## Determination of the strain along [001] under uniaxial stress at which Al2SiO5 (P-1) reaches a specified mean nearest-neighbour distance

The question addressed here is what strain along [001] under uniaxial stress gives Al2SiO5 (P-1) a mean nearest-neighbour distance of 1.7310 Å, within 0.0005 Å. It is answered by a sequence of PBEsol calculations in VASP. Calculations are available only at the following settings: -3, -1.5, 0, +1.5 and +3 %.

At 0 %, the initial calculation yields 1.7254 Å. So far the result is too low. It is known that stretching a crystal usually moves its atoms apart. The search therefore moves to +3 %, which yields 1.7325 Å. The target thus lies between the results at 0 % and +3 %, so the next run is made at +1.5 %, between the two. It gives 1.7312 Å. The deviation from the target is within the tolerance, and the search stops here.